## Density across crystals of space group C2/m that contain oxygen: locating a wanted value

Our target is a density of 4.662 g/cm³, with a tolerance of 0.100 g/cm³, somewhere among 11 crystals of space group C2/m that contain oxygen. We calculate the candidates one by one with SevenNet-l3i5 in SevenNet. The following table gives the known mean atomic mass of each candidate.

| candidate | mean atomic mass (u) |
|---|---|
| Lu2Pb2O7 | 79.7 |
| Bi4AsBrO4 | 105.5 |
| LuGaO3 | 58.5 |
| BaSrCuO3 | 56.1 |
| Li2MgGeO4 | 21.9 |
| Ag2Sb8O21 | 49.2 |
| NaLiNb4O10 | 35.1 |
| Pb2TeO5 | 77.7 |
| NaNiO2 | 28.4 |
| Mg3ZnO4 | 25.3 |
| ZrHf2TiO8 | 52.0 |

Among crystals of space group C2/m that contain oxygen, a higher mean atomic mass has mostly gone with a higher density in earlier results, and the search uses this to choose the next candidate.

We start with Ag2Sb8O21, which gives 6.788 g/cm³. Since the value is too high, we pick Li2MgGeO4, whose mean atomic mass is lower at 21.9 u. The calculation gives 3.953 g/cm³. A linear estimate based on the last two results points to a mean atomic mass of about 28.7 u. The nearest candidate still available is NaNiO2, with 28.4 u. It gives 4.606 g/cm³. Since this matches 4.662 g/cm³ within the tolerance, the search ends with this crystal.